Goal: a mean nearest-neighbour distance of 3.34 Å for K3Sb (P6_3/mmc), within 0.01 Å, by adjusting the pressure. All runs use vdW-DF2 in SIESTA 5.4.2. In this workflow I am limited to the settings 0, 1, 2 and 4 GPa.

The run at 0 GPa comes first and gives 3.57 Å. So far the result has been too high. Pressure usually brings the atoms closer together, which is why I chose 2 GPa for the next run. The result was 3.44 Å. The straight line through the last two results crosses the target at about 3.5 GPa. At the nearest setting, 4 GPa, I get 3.34 Å. This result is close enough to the target of 3.34 Å, and I end the search after three runs.